Which of 9 crystals with the half-Heusler structure that contain silicon has an elastic constant C12 of 149 GPa, within 6 GPa? The elastic constant C12 is calculated with SevenNet-l3i5 in SevenNet, one candidate at a time. Earlier calculations provide the mean nearest-neighbour distance for each candidate, as listed in the table.

```
candidate	mean nearest-neighbour distance (Å)
NiRuSi	2.370
TiCoSi	2.401
PtIrSi	2.468
CdPtSi	2.667
HfCoSi	2.508
TaCoSi	2.450
MnPtSi	2.548
VNiSi	2.370
CoPtSi	2.392
```

In earlier results for crystals with the half-Heusler structure that contain silicon, the mean nearest-neighbour distance and the elastic constant C12 mostly move in opposite directions. A larger mean nearest-neighbour distance thus points to a lower elastic constant C12. This guides the choice.

First comes NiRuSi. Its result is 311 GPa. Too high. The next candidate should have a larger mean nearest-neighbour distance. CdPtSi, at 2.667 Å, gives 85 GPa. By a straight line through the last two results, the target needs a mean nearest-neighbour distance of about 2.583 Å. We pick MnPtSi, whose mean nearest-neighbour distance of 2.548 Å is closest. It gives 121 GPa. From the last two results, a linear estimate gives a mean nearest-neighbour distance of about 2.455 Å. Among the remaining crystals, TaCoSi is nearest, at 2.450 Å. The calculation gives 147 GPa. This is the crystal that was sought.